The aim is to find the share of Ba replaced by Sr at which the lattice parameter c of BaPtSb (P-6m2) reaches 4.603 Å, to within 0.020 Å. The lattice parameter c is calculated with PBEsol in VASP 6.6.1. Calculations are available only at the following settings: 0, 33.3, 66.7 and 100 %.

Starting at 0 %, the result is 4.850 Å. The first run was made at a setting at one end of the range, and its value was too high, so only settings on one side remain. The next run therefore uses 33.3 %, which gives 4.740 Å. Drawing a straight line through the last two results gives about 75 % for the target. The run is made at 66.7 %, the nearest available setting, and yields 4.603 Å. That is close enough to 4.603 Å, and no further runs are made. In total three runs were needed.

Below, the runs set out above are listed in full, in the order in which they were made.

```
share replaced (%),c (Å)
0,4.850
33.3,4.740
66.7,4.603
```